The target was a uniaxial stress of 2.24 GPa for Si5GeC6 (P3m1), with a tolerance of 0.50 GPa, and the setting to find was the strain along [11-20] under uniaxial stress. All runs used CHGNet 0.3.0 in the chgnet package. The calculations could only be run at -3, -1.5, +1.5 and +3 %.

I started at -1.5 %, which gave -2.50 GPa. With the result too low, I used the fact that more stretching needs more tensile stress to pick the side of the next step. +1.5 % gave 2.17 GPa. The result was within the tolerance, which ended the search after two runs.